Screening crystals of three elements for a chosen formation energy

We have 11 crystals of three elements, and we want the one whose formation energy comes to -2.9692 eV/atom, give or take 0.1000 eV/atom. Each candidate gets its own SevenNet-0+D3(BJ) calculation in SevenNet 0.13.0.

The mean atomic mass is known for each crystal on the list:

```
candidate,structure,mean atomic mass (u)
MoTeSe,R3m,100.84
LiInO2,P4_12_12,38.44
Mg2CdCl6,P-31m,41.52
TiPdGe,half-Heusler,75.64
Sc2CdO4,spinel,38.05
In2CdO4,spinel,58.01
MoTeSe,P-6m2,100.84
Sr2In2O5,Ima2,53.88
SrInAs,P3m1,92.45
ZrHfI8,P2,128.49
CaPbF4,P4/nmm,53.88
```

We can use a trend from earlier results: among crystals of three elements, the mean atomic mass and the formation energy mostly rise together. So when the formation energy should be higher, we pick a candidate whose mean atomic mass is higher.

1. We begin with MoTeSe (R3m). The calculation gives -0.5099 eV/atom.
2. The result exceeds the target, so a lower mean atomic mass is needed. Sc2CdO4 has 38.05 u and gives -2.9364 eV/atom.

That settles it: this is the crystal we were looking for, found after two runs.